The aim is to identify the biaxial strain in the (100) plane for which TiTaSi4 (Amm2) exhibits a strain normal to the plane of 1.068 % within 0.100 %. The calculations employ MACE-MPA-0 as implemented in MACE. The set of settings at which runs were possible comprises -1.6, -0.8, +0.8 and +1.6 % and no others.

We begin at +0.8 %, which gives -0.520 %.

The current value is too low. As a crystal that is stretched in a plane usually gets thinner across it, the appropriate next setting is -0.8 %, for which the calculation returned 0.545 %.

A linear estimate from the last two runs gives about -1.59 %. The nearest setting that can be used is -1.6 %, yielding 1.111 %.

This value lies within the tolerance, and the search therefore ends after three runs.